The target is a mean nearest-neighbour distance of 2.639 Å for InAs (zinc blende), with a tolerance of 0.001 Å. The setting varied is the strain along [001] under uniaxial stress. Each run uses PBEsol in the unnamed plane-wave code. The set of possible settings was limited to -2.4, -1.2, 0, +1.2 and +2.4 %.

A first calculation at 0 % returns 2.636 Å. The result so far is too low. It is known that stretching a crystal usually moves its atoms apart. The next run therefore uses +2.4 %. It gives 2.643 Å. A straight line through the last two runs reaches the target at about +1.0 %. The nearest available setting is +1.2 %. It gives 2.639 Å. The tolerance is met, and the search stops after three runs.